The biaxial strain in the (11-20) plane is varied until the density of SiGe5N8 (R-3m), calculated with PBE in GPAW, lies within 0.010 g/cm³ of 5.872 g/cm³. Calculations are available only at 0, +0.75, +1.5 and +2.25 %.

At +2.25 %, the first run gives 5.769 g/cm³. +1.5 % comes next and gives 5.840 g/cm³. It was chosen because the value so far is too low and stretching a crystal usually lowers its density. The step was in the right direction but too short. Going on to +0.75 % gives 5.912 g/cm³. The target of 5.872 g/cm³ falls between the results for the adjacent settings +0.75 % and +1.5 %, and neither is within the tolerance. Interpolation gives about +1.17 %. Of the settings available, +1.5 % is closest, with 5.840 g/cm³.

The table below lists all runs in the order in which they were made.

| strain (%) | density (g/cm³) |
|---|---|
| 2.25 | 5.769 |
| 1.5 | 5.840 |
| 0.75 | 5.912 |